The target was a band gap of 3.10 eV, within 0.05 eV, and the candidates were 10 crystals of space group P3m1. I calculated them one at a time with PBE in SIESTA. Earlier calculations had given the formation energy for every candidate, listed below.

| candidate | formation energy (eV/atom) |
|---|---|
| KNaIn7 | −0.109 |
| YScAlN3 | −1.675 |
| YScGaN3 | −1.341 |
| YScInN3 | −1.275 |
| In3SbP2 | −0.153 |
| Cd5PbSe6 | −0.573 |
| Ga4In4As5N3 | −0.041 |
| AlGaCO | −0.737 |
| YGaN2 | −1.000 |
| ScAl3N4 | −1.581 |

For crystals of space group P3m1, a higher formation energy had mostly gone with a smaller band gap in earlier results. I chose candidates with that in mind.

The first candidate was AlGaCO, and its band gap came out as 0.00 eV. The result fell short, so the next pick was ScAl3N4, which has a lower formation energy (−1.581 eV/atom). That gave 3.07 eV. That was within the tolerance of the target, so this crystal was the one I was looking for.